Calculations with SevenNet-0 in SevenNet 0.13.0, one candidate at a time, should find which of 11 crystals that contain germanium has a formation energy of -1.45 eV/atom within 0.06 eV/atom. Earlier calculations give the volume per atom of each candidate, as the following table lists.

| candidate | volume per atom (Å³) |
|---|---|
| Y2SiGe (Amm2) | 22.43 |
| TiNbSi2Ge2 (C2) | 15.49 |
| MnAlGe (P4/nmm) | 15.06 |
| Si5GeN8 (Pm) | 10.94 |
| Si2GeC (P3m1) | 15.83 |
| Ni2SiGe (Pmn2_1) | 12.90 |
| ZrGe3Sn2O9 (P-3m1) | 14.45 |
| GaGe (I-4m2) | 19.11 |
| Pd2SiGe (Pmn2_1) | 15.70 |
| MgGeO3 (Pnma) | 9.57 |
| TaVSi2Ge2 (C2) | 14.87 |

Earlier results for crystals that contain germanium show that those with a larger volume per atom mostly have a higher formation energy, and this guides the choice of the next candidate. Starting with MgGeO3, we find a formation energy of -2.07 eV/atom. Since the value is too low, we choose ZrGe3Sn2O9, with a larger volume per atom of 14.45 Å³. The calculation gives -1.43 eV/atom. With this result, the search has found the crystal it needs.